Aim: the strain along [1-100] under uniaxial stress that brings the volume per atom of Bi3Se4 (R-3m) to 28.331 Å³, within 0.004 Å³. Method: PBE+D3(BJ) in VASP. The set of settings I can compute is fixed to -0.8, 0, +0.8 and +1.6 %, and no other setting can be checked.

I start at 0 %. The result is 28.312 Å³. This is too low. With only one run, I cannot tell which way to go, so I try +0.8 % next. It gives 28.299 Å³. From a straight line through the last two results, I expect the target near −1.17 %. At −0.8 %, the nearest setting I can use, the result is 28.331 Å³. That meets the target of 28.331 Å³ within the tolerance, and the search ends after three runs.